What we set out to find was the pressure that brought the lattice parameter c of Co4NiGe (P-6m2) to 4.909 Å within 0.004 Å, using PET-OMat-S calculations in UPET 0.3.1. Only the settings 0, 2.5, 5 and 7.5 GPa are admissible for the calculations.

At 0 GPa, the starting point, the calculation gave 4.934 Å. Since pressure usually shortens the lattice parameters, and our value was too high, we went to 5 GPa next. It came out at 4.882 Å.

Going by a straight line through the two latest results, the target sat at roughly 2.4 GPa. The closest setting on offer was 2.5 GPa, which came out at 4.907 Å. This result was close enough to the target of 4.909 Å, and the search ended after three runs.